We want the volume per atom of Co5Pd3 (C2/m) at 11.999 Å³, within 0.010 Å³. Calculations with PBEsol in VASP tell us which strain along [010] under uniaxial stress achieves this. We restrict the search to -4.5, -3, -1.5 and 0 %, since these are the only settings at which a run is possible.

The first run, at 0 %, gives 12.156 Å³. The value so far is too high. Since stretching a crystal usually gives it more volume, we move to -3 %, which gives 11.998 Å³. This is within the tolerance, so the search stops here. For exactly 11.999 Å³, interpolation between the runs suggests about -2.98 %.